The aim is to identify, among 8 crystals of two elements, one whose effective hole mass equals 2.0 mₑ within 0.1 mₑ. Each candidate is calculated separately in VASP using SCAN+rVV10. Earlier calculations provide the band gap for every candidate, as given in the following table.

| candidate | band gap (eV) |
|---|---|
| TeO2 (P4_12_12) | 3.267 |
| PdO2 (CdI2 type) | 1.234 |
| ZnO (wurtzite) | 1.135 |
| CaF2 (fluorite) | 7.898 |
| GaN (wurtzite) | 2.241 |
| SiO2 (I-42d) | 6.467 |
| AlN (rock salt) | 5.547 |
| CdTe (wurtzite) | 0.988 |

In earlier results for crystals of two elements, those with a larger band gap have, for the most part, a larger effective hole mass. The selection of candidates takes this into account.

Calculated first, CdTe gives an effective hole mass of 0.2 mₑ.

This lies below the target. With its larger band gap of 5.547 eV, AlN is calculated next and gives 0.6 mₑ.

Too low. The search turns to CaF2, whose band gap of 7.898 eV is larger, and finds 2.0 mₑ.

With this result inside the tolerance, the crystal sought has been found after three runs.